Which of 9 crystals of space group C2/m has a Young's modulus of 158.31 GPa, within 9.00 GPa? We calculate the Young's modulus for one candidate at a time, with MACE-MPA-0 in MACE.

From earlier calculations we already know the volume per atom for each candidate:

| candidate | volume per atom (Å³) |
|---|---|
| HfTa3C4 | 11.43 |
| TlAg3Se2 | 24.89 |
| PdPt3Si8 | 16.28 |
| Mg2Zn2SiGeS8 | 19.46 |
| Fe3Ni8Ru | 11.49 |
| Nb2Co7 | 12.26 |
| Co6Ir | 11.60 |
| VInCd2O6 | 12.16 |
| HfTiZn2O6 | 12.70 |

Earlier results for crystals of space group C2/m show that those with a larger volume per atom mostly have a lower Young's modulus. We use this to guide the choice.

We start with Nb2Co7. Its Young's modulus comes out as 223.63 GPa. That is too high, so the next crystal should have a larger volume per atom: HfTiZn2O6, with 12.70 Å³. It gives 183.25 GPa. Too high. We pick a crystal with a larger volume per atom, PdPt3Si8 (16.28 Å³), and get 159.70 GPa. So this is the crystal we wanted, found after three runs.